# Adjusting biaxial strain in the (10-10) plane to reach a target in-plane stress for Ga2InCuO4 (P-6m2)

Search over biaxial strain in the (10-10) plane for Ga2InCuO4 (P-6m2): the in-plane stress should come to 4.130 GPa within 0.500 GPa. Calculations: PBEsol, VASP. Runs are limited to -1.6, -0.8, +0.8 and +1.6 %.

At -0.8 % the calculation gives -3.020 GPa. So far the result is too low. Because more stretching needs more tensile stress, the search moves to +1.6 %. The result there is 5.309 GPa.

Bracketed by -0.8 % and +1.6 %. Next run at +0.8 %, between them, gives 2.775 GPa. Neither +0.8 % nor +1.6 % gives a result within the tolerance, although the target of 4.130 GPa lies between them and no setting lies between the two. The nearer result comes from +1.6 %: 5.309 GPa. Interpolating linearly gives roughly +1.23 % for the setting that would hit the target.